We search for the pressure that brings the change in volume per atom of In2Ag (I4/mmm) to -3.711 %, allowing 0.100 %, using PBE in GPAW. The setting can take the values 0.5, 1, 1.5 and 2 GPa, and runs at intermediate settings are not possible.

The first run, at 1.5 GPa, gives -2.905 %. Too high, but a single run does not tell us the direction. At 0.5 GPa the result is -1.027 %. A linear estimate from the last two runs puts the target near 1.93 GPa. We run at 2 GPa, the closest available setting, and obtain -3.745 %. With this, the target is met and the search is complete.